Calculations with PBEsol in the unnamed code are used to find the share of Ga replaced by Si at which Ga3Sb2As (Cmc2_1) has a lattice parameter a of 4.2141 Å, within 0.0030 Å. The set of permitted settings is limited to 0, 4.17, 8.33 and 16.67 %.

The initial run is made at 8.33 % and gives 4.2682 Å.

This is too high, and one run does not show which way to go. A second run at 4.17 % gives 4.2161 Å. The result matches the target 4.2141 Å within the tolerance, so no further runs are needed.